The aim here is to find the strain along [001] under uniaxial stress at which NiPt3Si2Ge2 (Pm) has a uniaxial stress of -1.950 GPa, within 0.400 GPa. The uniaxial stress was calculated with PBEsol in GPAW. Runs could be performed only at -2.4, -1.2, +1.2 and +2.4 %.

The first run, at -2.4 %, gives -3.783 GPa. Our value is too low. We know that more stretching needs more tensile stress, so the next setting to try is -1.2 %, and it yields -1.849 GPa. This is within the tolerance, so the search is complete.